The search runs over 14 films with (001) faces. The target electron affinity is 3.9 eV, within 0.2 eV. One candidate at a time gets a PBE calculation in VASP 6.6.1. The table below lists the band gap for each candidate. These values come from earlier calculations.

| candidate | crystal structure | film | band gap (eV) |
|---|---|---|---|
| Zr2Hf3O10(001) | – | 8 Å, Zr at the surface | 2.9 |
| Li2HIO(001) | Pnma | 9.9 Å | 3.7 |
| ZrHfO4(001) | P2_1 | 10.6 Å | 2.9 |
| RbF(001) | rock salt | 17.2 Å | 4.9 |
| SiGe2(001) | Cmcm | 6.6 Å, H-capped | 0.8 |
| SiGe(001) | Pmma | 22.4 Å, H-capped | 0.7 |
| ScAlO3(001) | C2/m | 5.8 Å | 3.4 |
| Ta3N5(001) | Cmcm | 15.5 Å | 1.2 |
| SrCuO2(001) | Cmcm | 8.0 Å | 0.6 |
| Ba2MnO3(001) | C2/c | 19.0 Å | 0.6 |
| SnSe2(001) | Fd-3m | 8.3 Å | 0.4 |
| Si(001) | diamond | 4.1 Å, H-capped | 2.3 |
| KF(001) | rock salt | 5.4 Å | 5.0 |
| TiWO4(001) | P2_1/c | 9.9 Å | 0.2 |

We can lean on earlier results for films with (001) faces. In those, the electron affinity is mostly smaller where the band gap is larger. So we pick candidates with that in mind.

Take SnSe2(001) first. It gives 5.3 eV.

The result is too high, so the next band gap should be larger. Si(001) has 2.3 eV. It gives 3.4 eV.

Below target. We go to Ta3N5(001), with its smaller band gap of 1.2 eV, and get 3.6 eV.

That is too low. So we want a crystal whose band gap is smaller. We take SiGe(001), with a band gap of 0.7 eV. It gives 3.8 eV.

That is close enough to the target. This crystal is the one, and it took four runs to find.